At which biaxial strain in the (001) plane does the density of AlGaPN (Pmm2) reach 3.977 g/cm³, within 0.007 g/cm³? Calculations with r2SCAN+D3(BJ) in VASP answer this. The search is limited to the settings -2, -1, 0, +1 and +2 %, since runs are possible there and nowhere else.

The first run, at 0 %, gives 3.936 g/cm³. So far the result is too low. It is known that stretching a crystal usually lowers its density. This points to -2 % as the next setting, which gives 4.013 g/cm³. A straight line through the last two runs reaches the target at about -1.1 %. The nearest available setting is -1 %, which gives 3.974 g/cm³. This result is close enough to the target, so no further run is needed.

Below is a summary of all the runs, kept in the order in which they were done.

| strain (%) | density (g/cm³) |
|---|---|
| 0 | 3.936 |
| -2 | 4.013 |
| -1 | 3.974 |